Calculations with PBE+D3(BJ) (unnamed code) were used to establish which share of Br replaced by I brings the band gap of BeBr2 (Ibam) to 4.892 eV, with a tolerance of 0.080 eV. At 0, 25, 50, 75 and 100 %, and at no other setting, runs could be performed.

The search begins at 50 %, where the result is 4.459 eV. Because the value is too low and one point alone gives no direction, the next run is placed at 75 %. It yields 4.083 eV. A linear estimate from the last two points puts the target near 21 %, so the next run is at 25 %, the closest available setting. It yields 4.872 eV. This lies within the tolerance, so the search ends here.